# Which pressure gives InSb (zinc blende) the wanted lattice parameter a

Which pressure puts the lattice parameter a of InSb (zinc blende) at 6.4557 Å, allowing 0.0200 Å either way? Runs with PET-OMat-S+D3(BJ) in UPET 0.3.1 provide the answer. The calculations could be run only at 0, 2, 4 and 8 GPa.

The first run, at 0 GPa, gives 6.5541 Å.

The result is too high. Basic physics says that pressure usually shortens the lattice parameters. This makes 2 GPa the sensible next setting. It returns 6.4494 Å.

It lies within the tolerance of the target. No further run is needed.

Interpolating between the calculated points gives about 1.88 GPa for exactly 6.4557 Å.